The task is to find, among 8 crystals of space group P4_2/mmc, one whose band gap is 2.309 eV, within 0.100 eV. Candidates are calculated one after another with PBEsol in CP2K 2026.2. For each candidate, the formation energy from earlier calculations is listed here.

```
candidate   formation energy (eV/atom)
SnS                             −0.182
AgO                             −0.125
BaSrZrHfO6                      −3.445
PtS                             −0.417
BaSrHfTiO6                      −3.372
BaSrHfPbO6                      −2.585
BaSrHfSnO6                      −2.847
PdS                             −0.395
```

For crystals of space group P4_2/mmc, earlier results show that the band gap is mostly smaller where the formation energy is higher. We let this guide the search.

First up is AgO, which gives 0.000 eV. Because the result is too low, BaSrHfPbO6 is calculated next. Its formation energy of −2.585 eV/atom is lower, and it yields 1.737 eV. A linear estimate based on the last two results gives a formation energy of about −3.395 eV/atom. The closest remaining candidate, BaSrHfTiO6 with −3.372 eV/atom, gives 2.342 eV. This is the crystal we were looking for, so the search ends here.